Calculations with PBEsol in GPAW determine at which pressure the volume per atom of ScBP2 (P-3m1) reaches 14.30 Å³ within 0.06 Å³. Runs exist for 0, 2.5, 5 and 7.5 GPa and for no other setting.

We start at 0 GPa, which gives 14.72 Å³.

As pressure lowers the volume per atom and the result so far is too high, the search moves to 5 GPa, giving 14.13 Å³.

A straight line through the last two runs reaches the target at about 3.6 GPa. The nearest available setting, 2.5 GPa, gives 14.41 Å³.

No setting meets the tolerance. The target 14.30 Å³ lies between the results for the neighbouring settings 2.5 GPa and 5 GPa, and neither is close enough. The closest is 2.5 GPa, with 14.41 Å³. Linear interpolation reaches the target at about 3.5 GPa.